Which biaxial strain in the (001) plane gives Hf3CrC2N2 (P4mm) an in-plane stress of −3.01 GPa? The tolerance is 0.50 GPa. Runs with PBE in VASP settle this. Runs are available only at the following settings: -1, -0.5, +0.5 and +1 %.

At +0.5 % the result is 2.68 GPa. The result up to now is too high. The relevant fact is that more stretching needs more tensile stress. This points toward −1 %. At −1 % the value is −5.73 GPa. A linear estimate from the last two runs puts the target near −0.51 %. The run is made at −0.5 %, the closest setting. The result is −2.81 GPa. The result matches the target of −3.01 GPa within the tolerance. The search stops after three runs.